## Among crystals that contain tungsten, one with the right effective hole mass

The search covers 14 crystals that contain tungsten, looking for one with an effective hole mass of 0.899 mₑ, within 0.010 mₑ. Each candidate is calculated separately with LDA in VASP 6.6.1. The structures themselves come from an earlier relaxation with PBE+D3(BJ).

The table shows the band gap for every candidate, taken from earlier calculations.

```
candidate   structure  band gap (eV)
WMoSe3S            Cm          0.715
WMoTe2S2           Cm          0.416
WSeS           P6_3mc          0.750
W2SeS3             Cm          0.815
W3MoSe2S6          Cm          0.800
WMoSe2S2           Pm          0.716
W4Te3Se5         P3m1          0.553
WMo3Se8          Pmm2          0.697
W3MoS8           Pmm2          0.750
WMoSe2S2        P-6m2          0.751
WMo3S8           Pmm2          0.712
W3MoTe4Se4         Cm          0.582
Cu2WSe2S2        Fmm2          1.103
W3Se2S4            Cm          0.811
```

Earlier results for crystals that contain tungsten show that those with a larger band gap mostly have a smaller effective hole mass. This guides the choice of the next candidate. The first candidate is W3Se2S4, with an effective hole mass of 0.683 mₑ. The value is below the target, so the next choice is W3MoTe4Se4, with a smaller band gap of 0.582 eV, and it gives 1.323 mₑ. The result is too high. Aiming lower, we pick a candidate with a larger band gap, namely WMoSe2S2 (P-6m2) with 0.751 eV, and obtain 0.763 mₑ. A straight line through the last two results puts the target at a band gap of about 0.710 eV. Of the crystals left, WMo3S8 comes nearest, at 0.712 eV, and gives 0.702 mₑ. Here the rule of thumb fails: WMo3S8 takes the result away from the target. Clearly the band gap is not the whole story, and the search goes on. Since the result is too low, the search turns to WMo3Se8, whose band gap is smaller at 0.697 eV. Its result is 0.899 mₑ. That matches the target of 0.899 mₑ within the tolerance, so the search ends with this crystal.